The question is simple to state: what biaxial strain in the (0001) plane gives CuPt (R-3m) a volume per atom of 13.663 Å³, to within 0.020 Å³? Calculations with r2SCAN in GPAW 26.7.0 provide the answer. I can only run the calculation at the following settings: -1, -0.5, 0, +0.5 and +1 %.

A run at +1 % comes first, and it yields 13.889 Å³.

My result is too high at this point. Since stretching a crystal usually gives it more volume, the next setting should be 0 %. It gives 13.735 Å³.

Fitting a straight line through the two latest runs, I estimate -0.47 %. At -0.5 %, the closest setting available, the value is 13.657 Å³.

The result is close enough to the target, so I end the search after three runs.